Matching a wanted longitudinal speed of sound within a set of crystals that contain arsenic

The question was which of 13 crystals that contain arsenic had a longitudinal speed of sound of 3.25 km/s, within 0.20 km/s. The longitudinal speed of sound was calculated with PBEsol in VASP, one candidate at a time.

Values of the volume per atom, known for each candidate from earlier work, are given in the table below.

```
candidate          volume per atom (Å³)
Mg4AsBrCl4 (Amm2)                 25.36
Al4AsPN2 (P-42m)                  15.17
Al5As4P (Imm2)                    22.40
La4AsN3 (Pm-3m)                   21.03
BaAuAs (P6_3/mmc)                 26.51
NbAsO5 (P4/nmm)                   12.99
Al3Ga3AsP5 (P3m1)                 20.68
Al2GaAs2P (Cm)                    21.98
Al3AsP2 (Imm2)                    21.24
Mg6SbAs3 (R-3m)                   24.59
Cs3As2Cl9 (P-3m1)                 29.62
AlGa4As4P (Imm2)                  22.19
Al6SbAs4P (C222)                  23.44
```

Previous results had indicated that, among crystals that contain arsenic, a larger volume per atom usually meant a lower longitudinal speed of sound, and candidates were chosen with this in view. The first crystal calculated was Al3AsP2. Its longitudinal speed of sound came out at 7.03 km/s. The result exceeded the target, and a candidate with a larger volume per atom was chosen, Cs3As2Cl9 at 29.62 Å³. This gave 2.66 km/s. A straight line through the two most recent results met the target at a volume per atom of about 28.49 Å³. Since BaAuAs came nearest with 26.51 Å³, it was taken next and gave 3.50 km/s. The search concluded after three runs without identifying the crystal. The interval from 26.51 Å³ to 29.62 Å³ was where its volume per atom should have fallen, as judged from the results and the rule that had directed the search. None of the untried candidates had a value in that range. The closest value recorded was 3.50 km/s, belonging to BaAuAs.